Determination of the thickness of a film with (110) faces required for a given mean nearest-neighbour distance of TaC (rock salt)

For TaC (rock salt), the thickness of a film with (110) faces is sought at which the mean nearest-neighbour distance equals 2.1571 Å within a tolerance of 0.0030 Å. The calculations use MACE-MPA-0 in MACE. At settings other than 6.3, 7.9, 9.5 and 11.1 Å, no runs could be done.

A first run is made at 6.3 Å. It gives 2.1218 Å. The value from the first run is too low, and that run used the extreme setting. Accordingly, the search continues on the one remaining side with 7.9 Å, which gives 2.1576 Å. With this value the tolerance is met, and the search is complete.